## Control of the density of SnS2 (P4_2/nmc) by share of S replaced by Te

At which share of S replaced by Te does the density of SnS2 (P4_2/nmc) reach 3.818 g/cm³, within 0.070 g/cm³? We answer this with rVV10 calculations in the unnamed code. The accessible settings are restricted to 0, 12.5, 50 and 75 %.

We begin at 12.5 % and obtain 4.113 g/cm³.

The result lies above the target. To find the direction, we calculate at 75 % and obtain 5.181 g/cm³.

The direction was wrong. On the opposite side, at 0 %, the result is 3.847 g/cm³.

This satisfies the tolerance, and the search is complete after three runs.

The following table collects all runs above, in order of execution.

| share replaced (%) | density (g/cm³) |
|---|---|
| 12.5 | 4.113 |
| 75 | 5.181 |
| 0 | 3.847 |